### How to find the biaxial strain in its plane that gives W2MoS6 (single layer) a wanted mean nearest-neighbour distance

Here we search for the biaxial strain in its plane that gives W2MoS6 (single layer) a mean nearest-neighbour distance of 2.4093 Å, with a tolerance of 0.0006 Å, by running PET-OMat-S+D3(BJ) calculations in UPET 0.3.1. Runs are available at -1, -0.5, 0, +0.5 and +1 % and at no other settings.

We start at -1 % and get 2.4002 Å. The result is too low, and stretching a crystal usually moves its atoms apart. Following that, we choose 0 % for the next run and obtain 2.4062 Å. From a linear estimate through the last two runs we get about +0.52 %, so we run at the nearest available setting, +0.5 %. It gives 2.4093 Å. That result is close enough to 2.4093 Å, and we can stop.